The aim is to find, among 8 films that contain hafnium, a crystal with a minimum direct gap of 0.756 eV, to within 0.100 eV. Each candidate is calculated in turn with PBEsol in Quantum ESPRESSO 7.5. For each candidate, the mean nearest-neighbour distance is already known from earlier calculations:

```
candidate      crystal structure    film  mean nearest-neighbour distance (Å)
HfO2(101)               P4_2/nmc  11.7 Å                                2.075
HfSO(001)                  P2_13   8.4 Å                                2.143
HfPtGe(110)         half-Heusler   4.3 Å                                2.552
Y2HfSiO7(010)                 Cm   9.2 Å                                1.849
HfSnO4(100)                 Cmmm  16.9 Å                                2.033
HfTiO4(010)               P2_1/m   3.8 Å                                1.855
SrHfO3(100)               I4/mcm  11.4 Å                                2.114
ZrHfSe4(100)               I-4m2   7.9 Å                                2.547
```

I rely on a trend from earlier results for films that contain hafnium: those whose mean nearest-neighbour distance is larger mostly have a minimum direct gap that is smaller.

The first candidate is HfPtGe(110), and its minimum direct gap comes out as 0.251 eV.

Below the target, so the next candidate should have a smaller mean nearest-neighbour distance. ZrHfSe4(100), at 2.547 Å, gives 0.725 eV.

That puts it within the tolerance of the target, so this is the crystal sought, found after two runs.